At which thickness of a film with (0001) faces does the surface energy of Ti3Se4 (P6_3/m) reach 0.731 J/m², within 0.005 J/m²? We answer this with calculations using PBE in VASP 6.6.1. For this question, the runs are limited to 3.6, 5.3, 7.1 and 8.9 Å. Other settings cannot be computed here.

We start at 5.3 Å and get 0.721 J/m².

We are below the target, and one run is not enough to know the direction. So the next run is at 8.9 Å, and it gives 0.758 J/m².

Between 5.3 Å and 8.9 Å the value passes the target, so we run at 7.1 Å next and get 0.733 J/m².

Good, that lies within the tolerance of the target value. The search ends here.

The table below lists every run described above, in the order in which it was made.

| thickness (Å) | surface energy (J/m²) |
|---|---|
| 5.3 | 0.721 |
| 8.9 | 0.758 |
| 7.1 | 0.733 |